The goal is a volume per atom of 25.5 Å³ for InAs (zinc blende), within 0.3 Å³. The setting varied is the share of In replaced by Ga. Calculations use PBE in GPAW. Runs are possible only at the following settings: 0, 25, 50, 75 and 100 %.

The search starts at 50 %. The result is 26.6 Å³. The value is too high. One run is not enough to know which way to go. A second run at 0 % provides this. It gives 29.4 Å³.

A straight line through the last two runs reaches the target at about 70 %. The nearest available setting is 75 %. The run at 75 % gives 25.3 Å³. The result is close enough to the target. The search finishes after three runs.